Our question: which of 9 crystals that contain zirconium has a mean nearest-neighbour distance of 2.0775 Å, within 0.0200 Å? We calculate the mean nearest-neighbour distance for one candidate at a time, with rigid-ion Morse in LAMMPS 22 Jul 2025. We already know the mean atomic mass for every candidate. Here it is:

| candidate | structure | mean atomic mass (u) |
|---|---|---|
| ZrSnO4 | Pmmm | 46 |
| Ba4SrZr5O15 | Cmmm | 53 |
| ZrTiO4 | I4_1/a | 34 |
| Li2MgZrO4 | I-4m2 | 24 |
| Sr2ZrSnO6 | P4mm | 48 |
| ZrSiGeSnO8 | Pm | 37 |
| Zr4TiSn3O16 | Pmm2 | 43 |
| ZrSiO4 | P4/nbm | 31 |
| Zr2SiGeO8 | P3 | 34 |

We can use a trend seen in crystals that contain zirconium. Those with a higher mean atomic mass mostly have a larger mean nearest-neighbour distance.

Candidate one is ZrSiO4, with a result of 1.7517 Å. To bring the value up, the next candidate has a higher mean atomic mass: ZrSnO4 (46 u). The result is 2.0643 Å. So this is the crystal that matches the target of 2.0775 Å. The search ends.